The question for this entry: at which biaxial strain in its plane does the mean nearest-neighbour distance of GaIn3Se3S (single layer) reach 2.5371 Å, within 0.0010 Å? We answer it with PBEsol calculations in GPAW. Only -1.5, -0.75, 0, +0.75 and +1.5 % are available as settings for a run.

The first run, at 0 %, gives 2.5241 Å.
The value so far is too low. Since stretching a crystal usually moves its atoms apart, the next setting to try is +1.5 %, which gives 2.5365 Å.
This is within the tolerance, and the search is complete after two runs.